Among 15 crystals that contain arsenic, a crystal with a minimum direct gap of 1.024 eV (tolerance 0.030 eV) is sought. Each candidate is calculated separately with PBEsol+D3 in GPAW. Values of formation energy for all candidates are available from earlier calculations and are given in the table.

<table>
<tr><th>candidate</th><th>formation energy (eV/atom)</th></tr>
<tr><td>Al4Sb3As (Amm2)</td><td>-0.16</td></tr>
<tr><td>AlGaAsP (R3m)</td><td>-0.41</td></tr>
<tr><td>Al6AsP5 (P3m1)</td><td>-0.54</td></tr>
<tr><td>GaIn2AsP2 (Imm2)</td><td>-0.26</td></tr>
<tr><td>ZnBeSi2As4 (I-42m)</td><td>-0.17</td></tr>
<tr><td>AlGaSbAs (R3m)</td><td>-0.23</td></tr>
<tr><td>In2BAsP2 (Imm2)</td><td>-0.10</td></tr>
<tr><td>AlIn2AsP2 (Imm2)</td><td>-0.32</td></tr>
<tr><td>Al3Sb2As (P3m1)</td><td>-0.18</td></tr>
<tr><td>Ga3AsP2 (P3m1)</td><td>-0.36</td></tr>
<tr><td>AlInAs2 (P-4m2)</td><td>-0.30</td></tr>
<tr><td>CsNa2As (Heusler)</td><td>-0.33</td></tr>
<tr><td>AlGa2As2P (Imm2)</td><td>-0.38</td></tr>
<tr><td>Ga6AsP5 (P3m1)</td><td>-0.36</td></tr>
<tr><td>Ga2AsP (R3m)</td><td>-0.34</td></tr>
</table>

Among crystals that contain arsenic, a higher formation energy has mostly gone with a smaller minimum direct gap in earlier results. The next candidate is chosen on this basis. Starting with CsNa2As, the calculation yields a minimum direct gap of 0.654 eV. Since the value falls short of the target, the search moves to a lower formation energy. AlGaAsP, at -0.41 eV/atom, gives 1.246 eV. A straight line through the last two results puts the target at a formation energy of about -0.38 eV/atom. Of the remaining candidates, AlGa2As2P (-0.38 eV/atom) comes nearest. It gives 1.348 eV. The value for AlGa2As2P deviates from the trend expected from its formation energy. Factors other than formation energy evidently contribute. The search goes on. Since the value exceeds the target, the search moves to a higher formation energy. Ga2AsP, at -0.34 eV/atom, gives 1.000 eV. The search is complete: the crystal sought has been identified after four runs.